Control of the maximum zone-centre phonon frequency without LO shift of YAl3O6 (R3) by the strain along [0001] under uniaxial stress

We ask at which strain along [0001] under uniaxial stress the maximum zone-centre phonon frequency without LO shift of YAl3O6 (R3) reaches 769.51 cm⁻¹ within 0.90 cm⁻¹, and answer this with LDA calculations in the unnamed code. We compute this quantity only at -3.6, -2.4, -1.2 and 0 %.

At 0 %, the calculation yields 764.07 cm⁻¹. Because the first run sits at an extreme setting and its value falls short of the target, every remaining candidate lies on one side. The next run uses −2.4 % and yields 775.81 cm⁻¹. From a linear estimate, the target lies at about −1.1 %. The nearest setting we can use is −1.2 %, and it yields 769.82 cm⁻¹. The result meets the tolerance, and no further runs are needed.